Task: tune the biaxial strain in the (001) plane until BiSb (P2/c) has a volume per atom of 31.7 Å³, within 0.1 Å³. All runs are PBEsol in VASP. The available settings are limited to -1, -0.5, 0, +0.5 and +1 %, and the answer must be sought among these.

At 0 % the first run comes out at 32.4 Å³.

With the value too high and knowing that stretching a crystal usually gives it more volume, we step over to -1 %. That run gives 31.7 Å³.

Close enough to 31.7 Å³, so we're done.